# Targeting a given electron affinity within films with (110) faces

Which of 11 films with (110) faces reaches an electron affinity of 4.1 eV, to within 0.1 eV? Candidates are calculated in turn with PBEsol in GPAW.

Values of the band gap, known from earlier calculations, are given for each candidate in the table below.

| candidate | crystal structure | film | band gap (eV) |
|---|---|---|---|
| NaNO2(110) | Imm2 | 14.8 Å | 2.388 |
| Zn2CdS3(110) | Cmc2_1 | 5.8 Å | 2.355 |
| HfSiO4(110) | I4_1/amd | 9.3 Å | 4.473 |
| RbBr(110) | CsCl type | 8.6 Å | 3.639 |
| SnS2(110) | I-42d | 8.1 Å | 1.590 |
| GeS2(110) | I-42d | 13.8 Å | 1.969 |
| Na3Li3I2Cl4(110) | P2/m | 10.4 Å | 3.305 |
| LiAlH4(110) | P-43m | 14.2 Å | 3.258 |
| Cs2NaInCl6(110) | Fm-3m | 14.8 Å | 2.917 |
| LiAsSe2(110) | C2/m | 5.4 Å | 0.402 |
| SiS2(110) | I-42d | 7.8 Å | 2.284 |

For films with (110) faces, earlier results link a larger band gap with a smaller electron affinity in most cases, which indicates where to look next.

Calculation starts with NaNO2(110), whose electron affinity comes out at 3.3 eV. This is too low, so a crystal with a smaller band gap is next: GeS2(110), with 1.969 eV. It gives 4.7 eV. A linear estimate from the last two results places the target near a band gap of 2.149 eV. The closest remaining candidate is SiS2(110) (2.284 eV), which yields 4.4 eV. Following a straight line through the two latest results, the target lies at a band gap near 2.599 eV, so Zn2CdS3(110) (2.355 eV), the nearest remaining candidate, is tried and gives 3.7 eV. The results so far, read with the rule that directed the search, narrow the band gap of the wanted crystal to the range from 2.284 eV to 2.355 eV. No candidate not yet computed falls within it, so the search ends here after four runs. The best approach to the target of 4.1 eV was 4.4 eV, obtained for SiS2(110).